Using Quantum ESPRESSO with rev-vdW-DF2, we search for the biaxial strain in the (0001) plane that gives WMo3Se8 (P-6m2) a mean nearest-neighbour distance of 2.5473 Å, accepting any result within 0.0007 Å of this value. Only the settings 0, +0.5, +1 and +1.5 % are admissible in the runs, which means that the search proceeds over these values alone.

We begin at 0 %, where the calculation yields 2.5388 Å. As the current result is too low and stretching a crystal usually moves its atoms apart, the search continues on the side this indicates, with +0.5 %. That run gives 2.5416 Å. Fitting a straight line to the last two results suggests a setting of about +1.52 %. The run at +1.5 %, which is closest to this estimate, gives 2.5486 Å. The target is enclosed by the values at +0.5 % and +1.5 %. A run at the intermediate setting +1 % gives 2.5450 Å. The search ends without a setting that satisfies the tolerance. Settings +1 % and +1.5 % are neighbours and their results enclose the target of 2.5473 Å, yet both miss it by more than allowed. Interpolating linearly between them places the target near +1.32 %, while the closest actual result, 2.5486 Å, belongs to +1.5 %.